## Search among films with (110) faces by electron affinity

Among 13 films with (110) faces, a crystal with an electron affinity of 2.095 eV within 0.080 eV is sought. The electron affinity is calculated for one candidate at a time, with r2SCAN+D4 in the unnamed code. The band gap of each candidate is known from earlier calculations and is listed below.

<table>
<tr><th>candidate</th><th>crystal structure</th><th>film</th><th>band gap (eV)</th></tr>
<tr><td>Cu2SiS3(110)</td><td>Cmc2_1</td><td>16.3 Å</td><td>1.5</td></tr>
<tr><td>CdTe(110)</td><td>zinc blende</td><td>9.4 Å</td><td>1.9</td></tr>
<tr><td>MgZnO2(110)</td><td>P4/mmm</td><td>12.7 Å</td><td>2.0</td></tr>
<tr><td>ZnTe(110)</td><td>zinc blende</td><td>13.1 Å</td><td>2.2</td></tr>
<tr><td>GaSb(110)</td><td>zinc blende</td><td>11.0 Å</td><td>0.7</td></tr>
<tr><td>MgF2(110)</td><td>rutile</td><td>13.1 Å</td><td>7.0</td></tr>
<tr><td>BP(110)</td><td>zinc blende</td><td>9.6 Å</td><td>0.7</td></tr>
<tr><td>CdSiBi2(110)</td><td>I-42d</td><td>11.5 Å</td><td>0.3</td></tr>
<tr><td>MgO(110)</td><td>rock salt</td><td>7.5 Å</td><td>2.5</td></tr>
<tr><td>ZnCdO2(110)</td><td>P4/mmm</td><td>4.5 Å</td><td>0.4</td></tr>
<tr><td>Mg3ZnO4(110)</td><td>P4/mmm</td><td>4.2 Å</td><td>2.9</td></tr>
<tr><td>BeTe(110)</td><td>zinc blende</td><td>9.9 Å</td><td>2.0</td></tr>
<tr><td>AgGaS2(110)</td><td>I-42d</td><td>10.0 Å</td><td>2.1</td></tr>
</table>

For films with (110) faces, earlier results indicate that the electron affinity is mostly smaller where the band gap is larger. Candidates are chosen accordingly. A value of 3.675 eV is calculated for the first candidate, CdTe(110). As the last value lies above the target, Mg3ZnO4(110), with a larger band gap of 2.9 eV, follows. It yields 2.077 eV. The crystal sought is thereby found, and no further candidates are examined.